Tuning the minimum optical phonon frequency of ZrO2 (P4_2/nmc) by biaxial strain in the (001) plane

Target: minimum optical phonon frequency of ZrO2 (P4_2/nmc) equal to 90.2 cm⁻¹, tolerance 6.0 cm⁻¹. Variable: biaxial strain in the (001) plane. Method: PBEsol. Program: VASP. Runs are available only at the following settings: -2.4, -1.2, 0, +1.2 and +2.4 %.

Starting at 0 %, the result is 117.5 cm⁻¹.

Result too high. To establish the direction, the next run is at +1.2 %: 87.3 cm⁻¹.

This value lies within the tolerance around the target of 90.2 cm⁻¹, so the search stops here.